Our task is to find a crystal. It should have a bulk modulus of 115 GPa, within 7 GPa. The candidates are 10 crystals of space group C2/m, and we calculate them one by one with PET-OMAD-S in UPET 0.3.1.

Earlier calculations give the mean nearest-neighbour distance of each candidate. The table below lists these values.

| candidate | mean nearest-neighbour distance (Å) |
|---|---|
| NbW2Mo | 2.74 |
| Zr4ZnPt | 2.87 |
| Mo6C5 | 2.13 |
| Cs3I2Br | 3.76 |
| ZrTa3C4 | 2.22 |
| Ru3Sb4 | 2.63 |
| Nb3CN2 | 2.17 |
| Cu6Ag | 2.51 |
| Y9ScIn2N12 | 2.37 |
| WMoSi4 | 2.59 |

Earlier results for crystals of space group C2/m show a trend. Those with a larger mean nearest-neighbour distance mostly have a lower bulk modulus. We use this to guide our choice.

First we calculate Mo6C5. The result is 313 GPa. The result is above what we want. We turn to Zr4ZnPt, which has a larger mean nearest-neighbour distance of 2.87 Å. Its calculation gives 114 GPa. Here we have found the crystal we were looking for. No more candidates need checking.